The target is a mean nearest-neighbour distance of 2.6294 Å for AuSbSeS (Amm2), within 0.0009 Å, and the setting to be found is the pressure. All runs use PBEsol in VASP 6.6.1. Runs are possible at 0, 0.5, 1 and 2 GPa and at no other setting.

We start at 0 GPa, which gives 2.6389 Å.

With the result too high, the choice of the next setting follows from the fact that pressure usually brings the atoms closer together. Running 1 GPa gives 2.6293 Å.

With this result inside the tolerance, the search for 2.6294 Å is complete after two runs.

An interpolation between the runs gives about 0.990 GPa as the setting for exactly 2.6294 Å.